## Tuning the heat capacity at 300 K of AlN (wurtzite) by share of Al replaced by B

To determine the share of Al replaced by B that gives AlN (wurtzite) a heat capacity at 300 K of 14.58 J/(K·mol of atoms) (within 0.30 J/(K·mol of atoms)), I performed calculations with PBEsol in VASP. Calculations are available only at the following settings: 0, 16.7, 66.7, 83.3 and 100 %.

I started the search at 66.7 %, where the value comes out as 11.21 J/(K·mol of atoms).

Being below the target, this result calls for a second run to establish the direction. At 0 % I obtain 15.28 J/(K·mol of atoms).

On a linear estimate from the last two runs, the target lies at about 11 %. The next run was therefore at 16.7 %, which is as close as the settings allow, and it gives 14.54 J/(K·mol of atoms).

This lies within the tolerance of the target, so I end the search here, after three runs.